### Band gap of Si3Ge3N8 (P-6) as a function of biaxial strain in the (0001) plane

PBEsol calculations in VASP 6.6.1 locate the biaxial strain in the (0001) plane that gives Si3Ge3N8 (P-6) a band gap of 3.180 eV, within 0.050 eV. The available runs cover -1.5, 0, +1.5 and +3 % and no settings in between.

A first calculation at +3 % returns 2.433 eV. The search opens at the extreme end of the range, and the result there is too low. That leaves settings on one side only. We run 0 % next and obtain 3.186 eV. That meets the target of 3.180 eV within the tolerance, and the search stops. Between the calculated points, the value reaches exactly 3.180 eV at roughly +0.02 %.